At which biaxial strain in the (0001) plane does the in-plane stress of Mg2SiGeO6 (R3) reach -5.27 GPa, within 1.00 GPa? To answer this, calculations with PBEsol in Quantum ESPRESSO 7.5 are run at several settings. Runs can be made at -2, -1, +1 and +2 %, but not at values in between or beyond these.

A first calculation at +1 % returns 4.79 GPa. The result up to this point is too high. It is known that more stretching needs more tensile stress, so the setting has to be shifted accordingly, and with -2 % the calculation gives -10.51 GPa.

From the last two points, a straight line hits the target at about -1.0 %. Running at -1 %, as close as the settings allow, yields -5.09 GPa. This lies within the tolerance of the target, so the search ends here.

For reference, every run discussed so far is collected in the following table, in the order in which it was carried out.

| strain (%) | in-plane stress (GPa) |
|---|---|
| 1 | 4.79 |
| -2 | -10.51 |
| -1 | -5.09 |